I am searching for the biaxial strain in the (0001) plane that brings the maximum zone-centre phonon frequency without LO shift of AlF3 (R-3c) to 689.72 cm⁻¹, within 0.80 cm⁻¹. Each run is a PBEsol calculation in VASP 6.6.1. For this, I am restricted to runs at -3, -1.5, 0, +1.5 and +3 %.

I started at 0 % and got 694.15 cm⁻¹. Too high. With a single point I cannot tell the direction, so I tried +3 % as well and got 701.08 cm⁻¹.

The linear estimate from the last two runs is about -1.9 %. I used -1.5 %, the closest setting, and got 690.24 cm⁻¹. This is within tolerance, so the search ends after three runs.